### Search for a wanted Fermi velocity among crystals that contain platinum

This memo describes a search among 14 crystals that contain platinum for a crystal whose Fermi velocity is 8.0 ×10⁵ m/s, within 0.2 ×10⁵ m/s. Each candidate is calculated in turn with PBE in VASP. Previous calculations provide the volume per atom for all candidates, summarised here.

```json
[
  {"candidate": "MnPtSb", "structure": "half-Heusler", "volume per atom (Å³)": 20.14},
  {"candidate": "TiCoCuPt", "structure": "P4mm", "volume per atom (Å³)": 13.46},
  {"candidate": "Cu3Pt", "structure": "Fm-3m", "volume per atom (Å³)": 13.04},
  {"candidate": "NiCu2Pt", "structure": "P3m1", "volume per atom (Å³)": 12.94},
  {"candidate": "Ti2PtMo", "structure": "Heusler", "volume per atom (Å³)": 15.51},
  {"candidate": "FePt", "structure": "WC type", "volume per atom (Å³)": 14.07},
  {"candidate": "Fe2NiPt", "structure": "P2/m", "volume per atom (Å³)": 12.76},
  {"candidate": "CdPdPtSb", "structure": "P3m1", "volume per atom (Å³)": 20.78},
  {"candidate": "CdPtAs2", "structure": "R3m", "volume per atom (Å³)": 25.16},
  {"candidate": "MnCoNiPt", "structure": "P4mm", "volume per atom (Å³)": 12.57},
  {"candidate": "InAuPtSn", "structure": "P3m1", "volume per atom (Å³)": 22.00},
  {"candidate": "AlCuPt2", "structure": "P4/mmm", "volume per atom (Å³)": 14.11},
  {"candidate": "Be2PtRu", "structure": "P4/mmm", "volume per atom (Å³)": 11.10},
  {"candidate": "CoPdPt", "structure": "P3m1", "volume per atom (Å³)": 14.20}
]
```

For crystals that contain platinum, earlier results indicate that the Fermi velocity is mostly higher where the volume per atom is larger. The choice of candidates follows this trend.

The first candidate is Cu3Pt, and its Fermi velocity comes out at 7.6 ×10⁵ m/s. Since the value is too low, the next choice is FePt, with a larger volume per atom of 14.07 Å³. The result is 3.7 ×10⁵ m/s. With FePt, the value moved away from the target despite the rule of thumb, so the volume per atom is not the whole story. The search carries on from here. Since the value is too low, the next choice is InAuPtSn, with a larger volume per atom of 22.00 Å³. The result is 8.3 ×10⁵ m/s. A straight line through the last two results puts the target at a volume per atom of about 21.48 Å³. Of the candidates left, CdPdPtSb comes nearest, at 20.78 Å³, and it gives 7.9 ×10⁵ m/s. The result lies within the tolerance, which makes this the crystal the search set out to find.